The lattice parameter b of V2O5 (Pmmn) should come to 11.653 Å, within 0.001 Å. I search over the pressure, with PET-OMat-S+D3(BJ) in UPET. The available settings are 0, 0.5, 1 and 2 GPa, and nothing in between.

At 1 GPa the result is 11.657 Å. The result is too high. With only one point I do not know which way to move, so I run 0.5 GPa: 11.652 Å. That is within the tolerance, so I stop here.